We look for the biaxial strain in the (10-10) plane at which the strain normal to the plane of Ge (P6_3/mmc) reaches 0.8 %, within 0.2 %, using PBEsol in GPAW. The available settings are -3, -1.5, +1.5 and +3 %, and runs are limited to these.

We start at +3 % and obtain −1.7 %. Next comes −1.5 %, chosen because a crystal that is stretched in a plane usually gets thinner across it and the value so far is too low. This run gives 0.8 %. That is close enough to the target of 0.8 %, and the search stops here.